From a set of 9 point defects in crystals that contain zinc, a crystal with a maximum gap near the Fermi level of 2.18 eV, allowing a deviation of 0.06 eV, is to be found. Each candidate is calculated individually in GPAW 26.7.0 at the PBEsol level.

The following table lists the distance to the site's neighbours of every candidate, as known from earlier calculations.

| candidate | crystal structure | defect | mean distance to neighbours (Å) |
|---|---|---|---|
| ZnAlGaS4 | I-4 | B-doped, cell of 35 atoms | 1.96 |
| ZnSe | wurtzite | I-doped, cell of 36 atoms | 2.78 |
| ZnGeO3 | R-3 | Cd-doped, cell of 40 atoms | 2.13 |
| Mg3ZnCd2Se6 | Cm | 16.7% P | 2.51 |
| Zn2TeSe | P3m1 | P-doped, cell of 36 atoms | 2.30 |
| ZnS | wurtzite | Cd-doped, cell of 36 atoms | 2.48 |
| Zn2SeS | P3m1 | 16.7% Al | 2.37 |
| MnZnS2 | P3m1 | Sn-doped, cell of 36 atoms | 2.69 |
| Na6ZnSe4 | P6_3mc | P-doped, cell of 44 atoms | 2.32 |

In earlier results for point defects in crystals that contain zinc, the maximum gap near the Fermi level is mostly smaller when the distance to the site's neighbours is larger. The selection of candidates is based on this. The calculation of B-doped ZnAlGaS4 is carried out first and gives 2.61 eV. A larger distance to the site's neighbours is sought in the next candidate because the last result lies above the target. This leads to Cd-doped ZnGeO3, with 2.13 Å, which gives 2.19 eV. The target is thereby met within the tolerance, and this crystal is taken as the one looked for.